The task was to determine at which share of Co replaced by Mn FeCo (CsCl type) has an orbital moment of the most magnetic element of 0.042 μB to within 0.001 μB. I answered it with PBEsol runs in GPAW. Calculations can be carried out at 0, 33.3, 66.7 and 100 % and at no other setting.

Starting point: 66.7 %, result 0.053 μB. The value is above the target. To find the direction, I tried 0 %, which gave 0.070 μB.

The last step went the wrong way, so I ran 100 %, on the other side. It gave 0.042 μB. The result lies within the tolerance of the target, so no further runs are needed.